Using PET-MAD-S 1.6 in UPET, runs at several settings of the biaxial strain in the (0001) plane are made until the volume per atom of LiNbO3 (R-3c) lies within 0.010 Å³ of 10.572 Å³. The available settings are limited to -1, -0.5, 0, +0.5 and +1 %.

At 0 %, the first run yields 10.608 Å³.

The value so far is too high. Since stretching a crystal usually gives it more volume, the next setting is −1 %, which gives 10.480 Å³.

Drawing a straight line through the last two results gives about −0.28 % for the target. We use −0.5 %, the nearest available setting, and obtain 10.544 Å³.

The results for −0.5 % and 0 %, two neighbouring settings, lie on either side of 10.572 Å³ and both miss the tolerance. The best available setting is −0.5 %, giving 10.544 Å³. By linear interpolation, the target corresponds to approximately −0.28 %.